The aim is to find which of 11 crystals of four elements has a mean nearest-neighbour distance of 1.21 Å, within 0.04 Å. The mean nearest-neighbour distance is calculated for one candidate at a time with r2SCAN+D3(BJ) in VASP.

The candidates and their known mean atomic mass are as follows.

| candidate | structure | mean atomic mass (u) |
|---|---|---|
| TeH4CN2 | P2_12_12 | 21.46 |
| Ga3In3Se4S2 | Cm | 77.80 |
| HfTaTe2S2 | P2/m | 113.13 |
| AlB3SbN3 | Pmm2 | 27.90 |
| Ga2In4TeSe5 | Cm | 93.43 |
| NbReTe2S2 | P-6m2 | 99.74 |
| ZnCu2SnO4 | P4mm | 46.90 |
| ZrHfSnS6 | P3m1 | 64.53 |
| WMo3Te2S6 | Imm2 | 76.60 |
| Ga2In2Sb3P | Amm2 | 95.67 |
| B4AsPN2 | P1 | 22.14 |

Among crystals of four elements, a higher mean atomic mass has mostly gone with a larger mean nearest-neighbour distance in earlier results. The choice of candidates follows this trend.

Ga3In3Se4S2 is calculated first and gives 2.47 Å. Above target. Next is TeH4CN2, chosen for its lower mean atomic mass (21.46 u), with the result 1.19 Å. This is within the tolerance. The search ends after two runs with this crystal.